The task is to find the pressure at which the minimum direct gap of Sn2SeS3 (Cm) reaches 0.66 eV, within 0.01 eV. Calculations with PBE+D3(BJ) in GPAW 26.7.0 answer this. Calculations are available only at 0, 1.5, 3 and 6 GPa.

The starting point is 0 GPa. There the value is 0.78 eV.

The first run used an extreme setting. Its value was too high. Only settings on one side remain. The next run uses 1.5 GPa. It gives 0.74 eV.

The last step brought the value closer but not close enough. The search continues to 3 GPa. The result is 0.70 eV.

The change was in the right direction but too small. So the search moves on to 6 GPa. The value there is 0.64 eV.

3 GPa and 6 GPa are neighbouring settings. The target of 0.66 eV lies between their results. Neither result is within the tolerance. The closer one is 6 GPa, with 0.64 eV. A straight line between the two results reaches the target at about 5.0 GPa.